Among 8 palladium-doped crystals, we look for one with a change in volume per atom within 0.030 % of −0.146 %. Calculations with PBEsol in the unnamed plane-wave code are run for one candidate at a time. The distance to the site's neighbours of the candidates, from earlier calculations, is as follows.

```
candidate   crystal structure                      defect  mean distance to neighbours (Å)
Al4CoCu2Ir               Cmm2  Pd-doped, cell of 32 atoms                            2.670
Cu2O                    Pn-3m  Pd-doped, cell of 24 atoms                            2.020
CuSbS2                   Pnma  Pd-doped, cell of 32 atoms                            2.370
VPt3                   I4/mmm  Pd-doped, cell of 32 atoms                            2.728
HfTiIr2Si4                 Pm  Pd-doped, cell of 32 atoms                            2.671
MgO                 rock salt  Pd-doped, cell of 54 atoms                            2.208
WSi2                   I4/mmm  Pd-doped, cell of 27 atoms                            2.637
CuRh2Si               Heusler  Pd-doped, cell of 32 atoms                            2.548
```

For palladium-doped crystals, earlier results show that distance to the site's neighbours and change in volume per atom mostly move in opposite directions: a larger distance to the site's neighbours usually means a smaller change in volume per atom. The choice follows from this. We begin with Pd-doped Al4CoCu2Ir. Its change in volume per atom comes out as 0.793 %. This is too high, so the next candidate should have a larger distance to the site's neighbours: Pd-doped VPt3, with 2.728 Å. It gives −0.141 %. Its value matches the target of −0.146 % within the tolerance, and the search stops after two runs.